Selecting from films with (11-20) faces by their ionisation energies

The task is to find, among 9 films with (11-20) faces, one whose ionisation energy is 5.220 eV within 0.050 eV. Candidates are calculated one by one with PBE0@PBE, using GPAW. The crystal structures had been relaxed beforehand with PBE.

As a starting point, the band gap of each candidate is taken from earlier calculations and shown in the table.

```
candidate        crystal structure    film  band gap (eV)
AlAs(11-20)               wurtzite  16.2 Å           2.84
AlP(11-20)                wurtzite   3.9 Å           3.72
Al2SbP(11-20)                  R3m   4.1 Å           3.22
BeCdTeSe(11-20)               P3m1   8.3 Å           3.27
GaAlN2(11-20)                 P3m1   9.5 Å           4.20
GaAlP2(11-20)                 P3m1   5.8 Å           2.53
SnPbTeSe(11-20)                R3m   8.9 Å           1.90
MgZnTe2(11-20)                P3m1   6.7 Å           3.74
SnPbSeS(11-20)                 R3m   4.3 Å           2.63
```

Previous results for films with (11-20) faces indicate that a larger band gap mostly comes with a higher ionisation energy. Candidates are chosen with this in mind. The search starts with AlP(11-20). Its ionisation energy is 6.852 eV. The result lies above the target. The next candidate therefore has a smaller band gap, namely SnPbTeSe(11-20) at 1.90 eV, and gives 5.254 eV. The crystal sought is therefore this one, found within the tolerance of the target after two runs.